Search over the pressure for a target lattice parameter a in HfCoSi (half-Heusler)

We determine the pressure at which the lattice parameter a of HfCoSi (half-Heusler) reaches 5.6545 Å within 0.0050 Å, using MACE-MPA-0 calculations in MACE 0.3.16. Calculations are available only at the following settings: 0, 3, 6 and 12 GPa.

The first run, at 0 GPa, gives 5.7585 Å. The result so far is too high. Given that pressure usually shortens the lattice parameters, 6 GPa is chosen next and yields 5.7014 Å. A linear fit to the two most recent results places the target near 10.9 GPa. At 12 GPa, the nearest setting available, the result is 5.6520 Å. This agrees with the target within the tolerance. The search ends after three runs.